Band gap of AlP (wurtzite) as a function of strain along [11-20] under uniaxial stress

The task is to find the strain along [11-20] under uniaxial stress at which AlP (wurtzite) has a band gap of 1.39 eV, within 0.02 eV. The runs use LDA (VWN) in FLEUR. Before these calculations, the structures were relaxed with PBEsol. Only the following settings are available: 0, +1, +2 and +3 %.

Start at 0 %. Result: 1.80 eV.

A value that is too high at an end setting leaves one direction open. The search takes that direction. +1 % gives 1.66 eV.

The last two runs define a straight line. It hits the target near +2.9 %. The run at +3 %, the nearest setting, gives 1.39 eV.

The target was 1.39 eV. This result is within the tolerance, so the search ends.